Among 13 crystals that contain tellurium, one with a band gap of 1.402 eV (tolerance 0.060 eV) is sought. The band gap is calculated candidate by candidate using HSE06 in the unnamed plane-wave code.

For reference, the table below lists the formation energy of every candidate from previous calculations.

| candidate | structure | formation energy (eV/atom) |
|---|---|---|
| HgZnTe2 | I-42d | −0.4458 |
| AlAgTe2 | I-42d | −0.4990 |
| CdCu2SnTe4 | Aem2 | −0.2759 |
| Ag2SnTe2Se | Cmc2_1 | −0.2446 |
| TeO3 | R-3c | −0.7782 |
| Pb2TeS | Pmmm | −0.4775 |
| Al2Ga2GeSb2Te | C2 | −0.2617 |
| Ga2CuAgTe2S2 | C2 | −0.4943 |
| Cu2B2Te3S | C2 | −0.0513 |
| MgCu2GeTe4 | I-42m | −0.4041 |
| GaCuTeS | Cc | −0.5438 |
| Mg4Cd5HgTe10 | C222 | −0.7420 |
| Ga3CuP2Te2 | P-4m2 | −0.4290 |

For crystals that contain tellurium, previous results suggest that the band gap is mostly smaller when the formation energy is higher, and the candidates are chosen with this in mind.

1. The search starts with AlAgTe2, which gives 2.087 eV.
2. The value is above the target. The next candidate has a higher formation energy: Al2Ga2GeSb2Te, at −0.2617 eV/atom, which gives 1.265 eV.
3. A straight line through the last two results puts the target at a formation energy of about −0.3012 eV/atom. Of the candidates left, CdCu2SnTe4 comes nearest (−0.2759 eV/atom), and it gives 0.000 eV.
4. The result for CdCu2SnTe4 moved away from the target, against the rule of thumb, so the formation energy is not all that counts. As the result is too low, the search moves to a lower formation energy, choosing Ga2CuAgTe2S2 (−0.4943 eV/atom). This gives 1.374 eV.

That matches the target of 1.402 eV, and the search stops after four runs.